**Screening crystals that contain sulfur for a target degree of spin polarisation near the Fermi level**

The question was which of 11 crystals that contain sulfur had a degree of spin polarisation near the Fermi level of 83 %, within 3 %. The degree of spin polarisation near the Fermi level was calculated for one candidate at a time with PBE in FLEUR.

The candidates are listed below with their known mean atomic mass.

| candidate | mean atomic mass (u) |
|---|---|
| RuPbSO2 (P4/mmm) | 74 |
| SrRuSO2 (P4/mmm) | 51 |
| LiDyS2 (R-3m) | 58 |
| ErS (P6_3/mmc) | 100 |
| VCuS2 (P-3m1) | 45 |
| NdS (rock salt) | 88 |
| CeAsS (P4/nmm) | 82 |
| ErS (zinc blende) | 100 |
| Mn2TeS (R-3m) | 67 |
| NaCrWS4 (P2/m) | 55 |
| ErS (rock salt) | 100 |

The choice of candidates followed earlier results for crystals that contain sulfur, in which a higher mean atomic mass mostly came with a higher degree of spin polarisation near the Fermi level.

First, ErS (zinc blende) was taken, giving a degree of spin polarisation near the Fermi level of 100 %. The result was too high, so a crystal with a lower mean atomic mass was taken next: NdS, whose mean atomic mass is 88 u. It gave 96 %. A straight line through the last two results put the target at a mean atomic mass of about 49 u. Of the remaining candidates, SrRuSO2 came nearest, at 51 u, and it gave 17 %. Taking a linear estimate through the two latest results, the target corresponded to a mean atomic mass of about 82 u. CeAsS came nearest with 82 u and gave 82 %. With this result the crystal sought was found, and no further candidates were calculated.